# Search for a target shear modulus among crystals of space group C2

The aim is to find, among 11 crystals of space group C2, one with a shear modulus of 11.60 GPa to within 0.90 GPa. Candidates are calculated one after another using SevenNet-0+D3(BJ) in SevenNet.

For each candidate, the mean nearest-neighbour distance is known from earlier calculations and is given here.

| candidate | mean nearest-neighbour distance (Å) |
|---|---|
| Ga2In3Sb5 | 2.7162 |
| Ga3AsP2O12 | 1.6406 |
| In4Cu3AgS8 | 2.3318 |
| Si2GeSnO8 | 1.6726 |
| K2GePbO4 | 2.0834 |
| ZnHg2Se3 | 2.5182 |
| MgZn4CdO6 | 2.0036 |
| Zn6Te5Se | 2.5668 |
| MgZnCd4O6 | 2.0619 |
| BiSbBr6 | 2.8405 |
| LuScSi2O7 | 1.7284 |

Guided by earlier results for crystals of space group C2, in which a larger mean nearest-neighbour distance mostly came with a lower shear modulus, the search picks its candidates accordingly.

The search starts with MgZn4CdO6, whose shear modulus is found to be 33.13 GPa.

A larger mean nearest-neighbour distance is needed after this high result, and Zn6Te5Se, at 2.5668 Å, is calculated next, giving 14.14 GPa.

The last two results, on a straight line, point to a mean nearest-neighbour distance near 2.6421 Å. Among the candidates not yet calculated, Ga2In3Sb5 (2.7162 Å) lies nearest and gives 12.17 GPa.

The result matches the target of 11.60 GPa within the tolerance, so this is the crystal that was looked for.